There are 13 crystals that contain aluminium to choose from. The aim is a mean nearest-neighbour distance of 2.2356 Å, within 0.0200 Å. Candidates are calculated one after the other with PET-OMat-S in UPET 0.3.1. The following table gives one known value per candidate, the mean atomic mass.

\begin{tabular}{lrr}
\hline
candidate & structure & mean atomic mass (u) \\
\hline
AlGaIn4As5P & Cm & 80.1 \\
YSc4AlInN7 & Imm2 & 36.3 \\
TiAl3CuPt & Amm2 & 64.6 \\
Al3Fe4Ni & Cmmm & 45.4 \\
Al3In5Sb6AsP & Pm & 93.2 \\
La2AlGaNi8 & P-6m2 & 70.3 \\
Al2Cu & P4/mmm & 39.2 \\
Ti2AlPt2P & R3m & 90.6 \\
Al3Ga3As4P2 & Cm & 54.3 \\
YAl2Ga4SbN8 & I-4m2 & 41.0 \\
Al2Co2Cu & R3m & 47.1 \\
Lu2AlAs3 & P-6m2 & 100.3 \\
SrAl2Si2 & P-3m1 & 39.6 \\
\hline
\end{tabular}

Among crystals that contain aluminium, a higher mean atomic mass mostly goes with a larger mean nearest-neighbour distance. Earlier results show this. We use it to choose the next candidate. The first candidate is Al3In5Sb6AsP. Its mean nearest-neighbour distance comes out at 2.6571 Å. The result is too high. The search moves to a lower mean atomic mass. The next candidate is Al2Co2Cu, at 47.1 u. It yields 2.4977 Å. The value lies above the target. So the next candidate should have a lower mean atomic mass. We take YSc4AlInN7, whose mean atomic mass is 36.3 u. The result is 2.2236 Å. The value meets the target of 2.2356 Å. The search ends with this crystal.